The aim here is to find the pressure at which ZrTiPb2O6 (P4/mmm) has a lattice parameter c of 4.0076 Å, to within 0.0020 Å, using LDA in SIESTA 5.4.2. Runs are only possible at the following settings: 0, 2.5, 5 and 7.5 GPa.

A first calculation at 0 GPa yields 4.0264 Å. It is well established that pressure usually shortens the lattice parameters. With the current value too high, the sensible next choice is 5 GPa, and it yields 3.9931 Å. A linear estimate through the two most recent results points to about 2.8 GPa. At 2.5 GPa, the nearest setting available, we get 4.0089 Å. Since this lies within the tolerance, no further runs are needed.